The question is which biaxial strain in the (100) plane gives Ba4ZrTiSn2O12 (I4/mmm) a density of 6.78 g/cm³, within 0.01 g/cm³. It is answered by calculations with PBEsol, carried out in VASP. Calculations are available only at the following settings: -1, 0, +1 and +2 %.

A first calculation at 0 % gives 6.69 g/cm³.

The next run uses -1 % and gives 6.78 g/cm³. This choice follows from the value so far being too low, since stretching a crystal usually lowers its density. As this falls within the tolerance, the search is complete.